# A crystal with a chosen formation energy, picked from crystals that contain titanium

Target: a formation energy of -1.18 eV/atom, within 0.09 eV/atom. Candidates: 13 crystals that contain titanium. Each is calculated in turn with PBEsol in GPAW.

From earlier calculations, the candidates have the following values of mean nearest-neighbour distance.

| candidate | structure | mean nearest-neighbour distance (Å) |
|---|---|---|
| Zr2HfTiSi4 | Pmm2 | 2.6632 |
| Ti2Si3Ge | P2/c | 2.5464 |
| TiC3O8 | C2 | 1.4125 |
| ZrTiGe2O6 | Fm-3m | 2.1082 |
| TiFe2BiO6 | R3 | 1.9871 |
| HfTiBr6 | Fm-3m | 2.5882 |
| Ti2CN | P-6m2 | 2.0359 |
| ZrTiSi2 | Pmc2_1 | 2.5298 |
| ZrTi2WSi4 | Pmmm | 2.5809 |
| HfTiS4 | I4_1/amd | 2.2738 |
| Mg2HfTiO6 | P4mm | 1.9255 |
| Ti2SiGe3 | P2/c | 2.5888 |
| TiO2 | fluorite | 2.0722 |

In earlier data on crystals that contain titanium, candidates whose mean nearest-neighbour distance is larger mostly also have a formation energy that is higher. The next pick relies on this.

Zr2HfTiSi4 is calculated first. It gives -0.59 eV/atom. Too high, so the search moves to a smaller mean nearest-neighbour distance. HfTiS4 has 2.2738 Å and gives -1.23 eV/atom. This crystal meets the target. Done.